Screening crystals of space group P3m1 that contain oxygen for a given formation energy

The search covers 9 crystals of space group P3m1 that contain oxygen, with the goal of a formation energy of -0.3349 eV/atom to within 0.0700 eV/atom. Candidates are calculated one by one with PBEsol as implemented in Quantum ESPRESSO.

Each candidate's mean atomic mass is known beforehand and appears in the following table.

```
candidate  mean atomic mass (u)
TiSi3O8                    21.7
Si3GeO8                    23.7
InCuO2                     52.6
LaFeO3                     48.6
ScAgSO                     50.2
Mg4SiGeO8                  23.3
Cd5CoO6                    59.7
Si2GeSnO8                  31.3
GaAuSO                     78.7
```

Earlier results for crystals of space group P3m1 that contain oxygen show that those with a higher mean atomic mass mostly have a higher formation energy. This guides the choice of candidates. For the first candidate, Mg4SiGeO8, the calculated formation energy is -2.5998 eV/atom. The value falls short of the target. The next choice is GaAuSO, which has a higher mean atomic mass of 78.7 u, and the calculation gives -0.3825 eV/atom. This is close enough to the target of -0.3349 eV/atom, and the search among the crystals ends here.